## Pressure as a means of setting the maximum zone-centre phonon frequency without LO shift of ZrHfSe4 (I-4m2)

We seek the pressure at which the maximum zone-centre phonon frequency without LO shift of ZrHfSe4 (I-4m2) equals 225.8 cm⁻¹ to within 1.0 cm⁻¹. The calculations use PBEsol as implemented in VASP. Runs are limited to 0, 1.5, 3 and 4.5 GPa, and no intermediate settings are available.

Starting at 0 GPa, we obtain 205.2 cm⁻¹. At the extreme setting used first, the value was too low. Settings on one side are therefore the only ones left, and 3 GPa was tried next. It gave 223.1 cm⁻¹.

The last step went the right way but not far enough, so the next run is at 4.5 GPa, further on. It gives 230.0 cm⁻¹. The settings 3 GPa and 4.5 GPa are neighbours, and their results bracket the target of 225.8 cm⁻¹. Neither result is within the tolerance, so no setting satisfies the search. The best available is 3 GPa, which gives 223.1 cm⁻¹, while a linear estimate places the target at about 3.6 GPa.